Using MACE-MPA-0 in MACE 0.3.16, we search for the share of Cd replaced by Hg at which the lattice parameter c of ZnCdSe2 (R3m) lies within 0.007 Å of 20.919 Å. Runs are available only at 0, 25, 50, 75 and 100 %, and no intermediate settings may be used.

At 75 %, the starting point, the result is 20.982 Å. We are above the target and do not yet know the direction to move in, so we calculate at 100 % as well and get 21.007 Å. We went the wrong way, so we now calculate at 50 %, on the opposite side, and get 20.951 Å. If the last two results are joined by a straight line, the target falls at about 21 %. We calculate at 25 %, the available setting nearest to it, and get 20.914 Å. Since this is close enough to the target of 20.919 Å, no further runs are needed.